For Cs3RbCl4 (Cmmm), the strain along [010] under uniaxial stress is sought at which the minimum direct gap comes to 4.91 eV, with a tolerance of 0.01 eV. Each run is a PBE calculation in GPAW. Calculations are available only at -1, 0, +1 and +2 %.

The initial run is made at 0 % and gives 4.97 eV. This is too high, and a single run does not show which direction lowers it, so a second run is made at -1 %. It gives 4.98 eV.

The direction was wrong, so the setting is changed to +1 % on the other side. There the value is 4.93 eV. A straight line through the previous two results crosses the target at about +1.8 %. Taking the nearest available setting, +2 %, yields 4.88 eV. No available setting meets the tolerance. The results for +1 % and +2 %, which are neighbours, bracket the target of 4.91 eV without reaching it. Of the two, +1 % comes closest at 4.93 eV. Linear interpolation places the target at about +1.4 %.